The goal is to find the pressure that brings the minimum optical phonon frequency of Li2InSn (Heusler) to 112 cm⁻¹, with a tolerance of 2 cm⁻¹. Each run is a PBEsol calculation in VASP. The available runs cover 0, 2, 4, 6 and 8 GPa, and no other settings.

We start at 6 GPa and get 105 cm⁻¹.

That is too low. One run does not show which way to go, so the second run is at 8 GPa. It gives 111 cm⁻¹. That is close enough to the target of 112 cm⁻¹, and we stop after two runs.